Here's a search for the share of Cl replaced by F at which Cs2InAgCl6 (Fm-3m) has a mean nearest-neighbour distance of 2.3428 Å (tolerance 0.0100 Å). All runs are PET-MAD-S 1.6, done in UPET 0.3.1. Keep in mind that runs are only possible at 0, 33.3, 66.7, 83.3 and 100 %, so the answer has to be one of those settings.

The first run, at 83.3 %, gives 2.3792 Å. That's too high, and from one run there's no telling which way to go, so the second run is at 66.7 %. It gives 2.4413 Å. Going by a straight line through the previous two points, the target should be near 93 %. At 100 %, the nearest setting on offer, the result is 2.3468 Å. That sits within the tolerance of the target, so no further runs are needed. Total: three runs.

All of the runs mentioned so far are collected here, oldest first:

```
share replaced (%)  mean nearest-neighbour distance (Å)
83.3                                             2.3792
66.7                                             2.4413
100                                              2.3468
```